We look for the volume per atom at which Al (bcc) has a pressure of -0.8 GPa. A deviation of up to 0.4 GPa is accepted. Each run is an HSE06 calculation with VASP. Runs are only possible at 15.471, 15.793, 16.116, 16.6, 16.76, 16.833 and 17.083 Å³.

We start at 16.76 Å³. The result is 0.5 GPa. So far the result is too high. From physics, a smaller volume means a higher pressure. The next setting is chosen on the side this points to. 16.833 Å³ gives 0.1 GPa. A straight line through the last two runs reaches the target at about 16.997 Å³. The nearest available setting is 17.083 Å³, which gives -0.8 GPa. This value is close enough to the target of -0.8 GPa. The search took three runs.